## Adjusting share of Sn replaced by C to set the mean nearest-neighbour distance of Si5Sn3 (P-43m)

The aim was a mean nearest-neighbour distance of 2.002 Å for Si5Sn3 (P-43m), with a tolerance of 0.020 Å, reached by varying the share of Sn replaced by C. All runs were done in GPAW at the PBE level. Runs were available for 0, 33.3, 66.7 and 100 %, and only for these.

Starting at 33.3 %, the calculation returned 2.211 Å. The value was above the target. With one run only the direction was unknown, so 100 % was tried next, giving 2.001 Å. With this the target of 2.002 Å was met within the tolerance, and the search stopped.